The search looks for the share of Sb replaced by As that brings the density of GaAlSb2 (P3m1) to 4.72 g/cm³ within 0.02 g/cm³, using PET-MAD-S 1.6 calculations in UPET. Only the settings 0, 25, 50, 75 and 100 % are available for runs.

The search starts at 25 % with a result of 4.78 g/cm³. The value is too high. With only one run the direction is unknown, so the next run probes 0 % and gives 4.83 g/cm³. The linear estimate from the last two runs is about 55 %. The next run uses the nearest available setting, 50 %, and gives 4.71 g/cm³. With this result inside the tolerance, the search for 4.72 g/cm³ is complete.